For 11 films with (11-20) faces, the ionisation energy is computed one by one with WC using GPAW 26.7.0, until a value of 4.712 eV within 0.040 eV is found. All crystal structures had first been relaxed with PBEsol before the values were calculated. For each candidate, the band gap from earlier calculations is given in the table below.

| candidate | crystal structure | film | band gap (eV) |
|---|---|---|---|
| Zn2TeS(11-20) | R3m | 6.1 Å | 1.796 |
| LiGaO2(11-20) | R-3m | 4.4 Å | 2.041 |
| AlGaInP3(11-20) | P3m1 | 5.9 Å | 0.527 |
| Al2GaP3(11-20) | P3m1 | 9.7 Å | 0.899 |
| Zn2Cd2TeS3(11-20) | – | 8 Å, Te at the surface | 2.146 |
| Cd2AsCl(11-20) | P3m1 | 4.4 Å | 1.761 |
| Li3AgPCl(11-20) | R3m | 10.6 Å | 1.483 |
| AlGaPN(11-20) | P3m1 | 5.3 Å | 1.026 |
| AlBN2(11-20) | P3m1 | 4.3 Å | 1.886 |
| BaPbH6(11-20) | R-3m | 7.2 Å | 0.478 |
| BiSb(11-20) | R3m | 6.7 Å | 0.188 |

For films with (11-20) faces, a higher ionisation energy has mostly been found together with a larger band gap in earlier results, and candidates are chosen on this basis.

A first calculation is made for Zn2TeS(11-20), giving 5.524 eV. Since the result is too high, a smaller band gap is required. The candidate AlGaInP3(11-20) (0.527 eV) gives 5.440 eV. As the value lies above the target, BiSb(11-20) is selected, having a smaller band gap of 0.188 eV. It gives 4.535 eV. A straight line through the last two results puts the target at a band gap of about 0.254 eV. Of the candidates left, BaPbH6(11-20) comes nearest, at 0.478 eV. It gives 4.714 eV. The search is ended here, since this crystal is the one sought. It was found after four runs.